Choosing a crystal with a set ionisation energy from a group of films that contain sodium

The task was to find which of 9 films that contain sodium had an ionisation energy of 5.5 eV, within 0.2 eV. The ionisation energy was calculated with PBE in Quantum ESPRESSO for one candidate at a time. Earlier calculations had given the band gap for each candidate, as shown in the following table.

\begin{tabular}{lrrr}
\hline
candidate & crystal structure & film & band gap (eV) \\
\hline
Na6Ca2HgO6(110) & – & 7 Å, Ca at the surface & 0.691 \\
K2NaCl3(110) & I4/mmm & 6.2 Å & 4.822 \\
Na2BiSbO4(100) & C2 & 5.9 Å & 2.105 \\
NaTaO3(100) & Cmcm & 7.2 Å & 3.965 \\
NaBr(001) & rock salt & 9.1 Å & 4.189 \\
NaSb(001) & P2\_1/c & 16.7 Å & 0.680 \\
RbNaTiF6(110) & F-43m & 12.0 Å & 4.385 \\
Na3Sb(0001) & P6\_3/mmc & 4.8 Å & 0.562 \\
Na2Se(110) & antifluorite & 4.8 Å & 2.088 \\
\hline
\end{tabular}

Earlier results showed a trend for films that contain sodium: those with a larger band gap mostly had a higher ionisation energy. This guided which candidate was tried.

The first calculation was for NaSb(001), and the result was 3.5 eV. Because the result was too low, the search turned to a larger band gap. Na2BiSbO4(100), with a band gap of 2.105 eV, gave 5.4 eV. This met the target: Na2BiSbO4(100) gave 5.4 eV, and two runs had been needed in total.